The aim is to find which of 8 crystals of space group Imm2 has a minimum direct gap of 1.95 eV, within 0.07 eV, calculating one candidate at a time with r2SCAN in GPAW 26.7.0.

Below, each candidate is listed with its known mean atomic mass.

\begin{tabular}{lr}
\hline
candidate & mean atomic mass (u) \\
\hline
YSc2AlInN5 & 39.1 \\
Cd3SeS2 & 80.1 \\
Al2InAs2N & 55.4 \\
Ti2SiSnO8 & 30.9 \\
GaIn2AsP2 & 72.7 \\
Al2B3Sb5 & 69.5 \\
GaB2Sb2As & 68.3 \\
Hf3Si3N8 & 52.3 \\
\hline
\end{tabular}

For crystals of space group Imm2, earlier results indicate that minimum direct gap mostly falls where mean atomic mass is higher. The search uses this to pick candidates.

1. For the first candidate, Al2B3Sb5, the minimum direct gap comes out at 0.29 eV.
2. The value lies below the target. A candidate with a lower mean atomic mass is needed. Ti2SiSnO8, at 30.9 u, gives 2.09 eV.
3. Joining the last two results by a straight line gives a mean atomic mass of about 33.9 u. YSc2AlInN5, with 39.1 u, is nearest among those left and yields 1.38 eV.

With three runs completed, the search comes to an end without finding the wanted crystal. Both the results and the rule behind the search point to a mean atomic mass between 30.9 u and 39.1 u. Among the candidates not yet computed, none has a value in that interval. The best result remains Ti2SiSnO8's, with 2.09 eV.